## Data on NbCoGe (half-Heusler): lattice parameter a versus share of Ge replaced by Si

The search described below seeks the share of Ge replaced by Si at which NbCoGe (half-Heusler) has a lattice parameter a of 5.6332 Å, within 0.0040 Å, with every run done with r2SCAN in VASP 6.6.1. Runs are available at 0, 25, 50, 75 and 100 % and at no other settings, which means the setting in question can only be one of these.

At 100 %, the first value obtained is 5.5969 Å.

With the first run placed at an extreme setting and its result too low, the remaining choices all lay on one side of it. The search therefore continued with 75 %, and the result there was 5.6144 Å.

A straight line through the last two runs reaches the target at about 48 %, so the nearest available setting, 50 %, is taken next and gives 5.6320 Å.

This lies within the tolerance, so the search ends here after three runs.